Runs with PBEsol in VASP are used to find the share of Sc replaced by Lu that brings the lattice parameter a of YSc3O6 (R3) to 5.5843 Å, within 0.0100 Å. The choice is limited to 0, 33.3, 66.7 and 100 %, since runs are possible only there.

A first run at 100 % yields 5.7082 Å. At the first setting, which lies at one end of those available, the value is too high. It follows that the next candidate is 66.7 %. This run gives 5.6199 Å. The last step went the right way but not far enough, so the next run is at 0 %. It gives 5.4805 Å. The target lies between the results at 0 % and 66.7 %, so the next run is at 33.3 %, between them. It gives 5.5902 Å. The target is reached at 33.3 %, where the value is 5.5902 Å.

All runs described above are collected here in order.

| share replaced (%) | a (Å) |
|---|---|
| 100 | 5.7082 |
| 66.7 | 5.6199 |
| 0 | 5.4805 |
| 33.3 | 5.5902 |